A crystal with a formation energy of -1.035 eV/atom, within 0.090 eV/atom, was sought among 10 crystals of space group R-3c. The formation energy was calculated for one candidate after another with PBE in SIESTA. The volume per atom of each candidate is known from earlier calculations and is listed below.

| candidate | volume per atom (Å³) |
|---|---|
| Zr3C | 19.038 |
| LiBiO3 | 12.982 |
| Zr3N | 18.325 |
| LaGaO3 | 12.298 |
| Sr4PtO6 | 15.351 |
| NbCu5 | 13.054 |
| ScMnO3 | 10.755 |
| Al2O3 | 8.801 |
| ZnWO3 | 10.896 |
| ZnCO3 | 9.727 |

For crystals of space group R-3c, a larger volume per atom has been found in earlier results to go mostly with a higher formation energy. The choice was guided by this.

For ZnWO3, the first candidate, the formation energy came out as -1.577 eV/atom.

To bring the result up, LiBiO3 was taken next, as its volume per atom of 12.982 Å³ is larger. It gave -1.085 eV/atom.

This agrees with the target of -1.035 eV/atom within the tolerance, and the search was concluded with this crystal. In total, two runs were made.